The question is at which uniaxial strain along z the pressure of CdS (zinc blende) reaches −0.6 GPa, within 0.1 GPa. We answer it with r2SCAN calculations in the unnamed code. Each run must use one of the settings +0.5, +1, +1.5, +2, +2.5 and +3 %. Other settings are not available.

We start at +0.5 % and obtain −0.3 GPa. Known from physics: stretching a crystal lowers the pressure in it. With the current value too high, the search moves to +1.5 % and obtains −0.9 GPa.

From a linear estimate through the two most recent runs, the target should lie at about +1.00 %. The next run is at +1 %, the nearest available setting, and gives −0.6 GPa. With this, the target of −0.6 GPa is met within the tolerance, and the search stops.

All of the runs discussed so far are gathered below, in the order in which they were made.

```json
[
  {"strain (%)": 0.5, "pressure (GPa)": -0.3},
  {"strain (%)": 1.5, "pressure (GPa)": -0.9},
  {"strain (%)": 1, "pressure (GPa)": -0.6}
]
```